Finding the share of Ta replaced by Cr that gives Ta2O5 (Pmmn) a chosen lattice parameter b

Here the task is to find the share of Ta replaced by Cr that brings the lattice parameter b of Ta2O5 (Pmmn) to 12.866 Å, with a tolerance of 0.020 Å. The runs are done with r2SCAN+rVV10 in the unnamed code. My calculations are limited to the following settings: 0, 6.25, 12.5 and 25 %.

At 25 % I obtain 12.543 Å.
Since the first run sat at the edge of the range and fell short, I can only move in one direction. I take 12.5 % and obtain 12.752 Å.
From a straight line through the two latest points I estimate about 5.7 %. So I run at 6.25 %, the nearest setting available, and find 12.878 Å.
That meets the target 12.866 Å within the tolerance, and I stop.